Finding the share of Re replaced by Ru that gives Re (hcp) a chosen volume per atom

The target is a volume per atom of 14.702 Å³ for Re (hcp), within 0.060 Å³, and the variable to adjust is the share of Re replaced by Ru. Each run was a calculation with PBE in VASP. Only a fixed set of settings was available for the calculations, namely 0, 16.7, 66.7, 83.3 and 100 %, so the answer has to be one of these.

A first run was made at 100 %, and the result is 13.754 Å³. The first run used the setting at one end of the available range, and the value it gave was too low. This meant that only the settings on one side of it were left to try, so the next run used 83.3 %, which gave 13.931 Å³.

A straight line through the last two runs reaches the target at about 11 %. The nearest available setting is 16.7 %, which gives 14.725 Å³. This lies close enough to the target of 14.702 Å³, and the search was therefore stopped after three runs.